**Looking through crystals of space group P4/mmm that contain arsenic for the target density**

This search covers 9 crystals of space group P4/mmm that contain arsenic. The aim is a density of 5.0 g/cm³, within 0.1 g/cm³, calculated with TPSS in VASP, one crystal after another. Each candidate comes with a known mean atomic mass, as follows:

```
candidate  mean atomic mass (u)
Li5TiAs2N                 27.38
RbZn4As3                  71.47
BaTaAsO2                  85.04
Al2SbAs                   62.66
Li5ZrAs2N                 32.20
Sc5GaAs6                  62.00
In2SbAs                  106.58
Li5HfAs2N                 41.89
Li5MoAs2N                 32.72
```

Earlier results for crystals of space group P4/mmm that contain arsenic show that those with a higher mean atomic mass mostly have a higher density. This guides the choice of candidates.

1. We begin the search at Li5MoAs2N, which yields 4.0 g/cm³.
2. Too low. We pick Sc5GaAs6 with a higher mean atomic mass of 62.00 u and obtain 5.0 g/cm³.

This crystal fits 5.0 g/cm³, so the search closes after two runs.